Sought is the biaxial strain in the (0001) plane at which Mg2AsCl (P3m1) has a density of 2.924 g/cm³ (within 0.010 g/cm³). Calculations with PBEsol in GPAW are used for this. Runs may be carried out at -2.4, -1.2, 0, +1.2 and +2.4 %, and at no other settings.

At 0 %, a value of 2.891 g/cm³ is found in the first run.

It is known that stretching a crystal usually lowers its density. With the current value too low, the search was therefore moved to -1.2 %, which gave 2.942 g/cm³. A setting that meets the tolerance was not found. The results at -1.2 % and 0 %, which are neighbours among the available settings, lie on either side of 2.924 g/cm³, and the one at -1.2 % is closest, with 2.942 g/cm³. By linear interpolation, 2.924 g/cm³ would be reached at about -0.8 %.